Which of 12 crystals of three elements has a Debye temperature of 290.04 K, within 40.00 K? We answer this by calculating the Debye temperature of one candidate after another with GFN1-xTB in tblite.

The mean nearest-neighbour distance of each candidate is known from earlier calculations and is listed below.

```
candidate         mean nearest-neighbour distance (Å)
Al3Ga4As7 (P1)                                   2.44
AlGa4As5 (I-4)                                   2.46
Cu3AgCl4 (P-43m)                                 2.41
MgGa2O4 (Imma)                                   1.92
AlInP2 (P-4m2)                                   2.44
In3AsP2 (I-4m2)                                  2.59
B3PN2 (Imm2)                                     1.65
Ag2ICl (R-3m)                                    2.90
SiGe2Sn3 (P3m1)                                  2.62
Al3AsP2 (P-4m2)                                  2.39
B2PN (Pmn2_1)                                    1.69
Al4As3P (R3m)                                    2.40
```

The choice of candidates follows a trend from earlier results for crystals of three elements: a larger mean nearest-neighbour distance mostly comes with a lower Debye temperature.

The first candidate is MgGa2O4, with a calculated Debye temperature of 507.96 K.

Since the result exceeds the target, the next candidate has a larger mean nearest-neighbour distance. This is Al3AsP2 (2.39 Å), which gives 420.52 K.

This is above the target, so a crystal with a larger mean nearest-neighbour distance is next: AlGa4As5, with 2.46 Å. It gives 279.36 K.

This crystal meets the target, and no further candidates are examined.